# Choice of biaxial strain in the (0001) plane to reach a specified mean nearest-neighbour distance for Hg2TeS (P3m1)

Using GPAW with WC, a series of runs is made to locate the biaxial strain in the (0001) plane at which the mean nearest-neighbour distance of Hg2TeS (P3m1) matches 2.627 Å to within 0.001 Å. The available runs are restricted to -0.5, 0, +0.5 and +1 %.

Run one is made at 0 % and gives 2.622 Å. The value so far is too low. Since stretching a crystal usually moves its atoms apart, the next setting lies on the side this indicates, and +1 % gives 2.632 Å. On a linear estimate from the two most recent runs, the target lies near +0.50 %. A run at +0.5 %, the nearest available setting, gives 2.627 Å. With 2.627 Å at +0.5 %, the target of 2.627 Å is met. The search is complete after three runs.